The aim was to find, among 11 crystals that contain indium, one whose density is 7.560 g/cm³ to within 0.200 g/cm³, calculating candidates one after another with LDA in SIESTA 5.4.2.

Below, each candidate is shown with its known mean atomic mass.

| candidate | mean atomic mass (u) |
|---|---|
| InBiTe3 (R3m) | 141 |
| In2Se3 (P-3m1) | 93 |
| InAuSn2 (P-6m2) | 137 |
| Ga2In3Sb5 (R3m) | 109 |
| InBi (CsCl type) | 162 |
| InAs (zinc blende) | 95 |
| LiInSe2 (Pna2_1) | 70 |
| Mg2In2HgPb (Pm) | 114 |
| In3Sb (Pmm2) | 117 |
| In2BiSb (P-4m2) | 140 |
| LiInTe2 (P3m1) | 94 |

The choice is guided by earlier results for crystals that contain indium, in which a higher mean atomic mass mostly came with a higher density.

The first candidate is Ga2In3Sb5, whose density comes out as 5.758 g/cm³. This is too low, so we turned to a crystal with a higher mean atomic mass: InAuSn2, whose mean atomic mass is 137 u, gives 9.139 g/cm³. The last two results, taken on a straight line, call for a mean atomic mass near 124 u, and the best match remaining, In3Sb with 117 u, gives 7.575 g/cm³. The result falls within the tolerance, so this is the crystal the search was looking for.